Sought: the biaxial strain in the (0001) plane that brings the density of La2O3 (P-3m1) to 6.406 g/cm³, within 0.009 g/cm³. Each run uses PET-OMat-S in UPET. The choice is limited to 0, +1, +2 and +3 %, since calculations are possible at these settings and at no others.

First, 0 %: the run gives 6.523 g/cm³.

It is known that stretching a crystal usually lowers its density. Because the current value is too high, the next run used +1 % and obtained 6.476 g/cm³.

Right direction, too small a step. The next run, at +2 %, gives 6.432 g/cm³.

Drawing a straight line through the last two results puts the target near +2.6 %. The run at +3 %, the nearest setting, gives 6.389 g/cm³.

Between the adjacent settings +2 % and +3 % the result crosses 6.406 g/cm³, but neither lands within the tolerance, so no available setting fits. The nearest result is 6.389 g/cm³, from +3 %. A straight line through both results meets the target at roughly +2.6 %.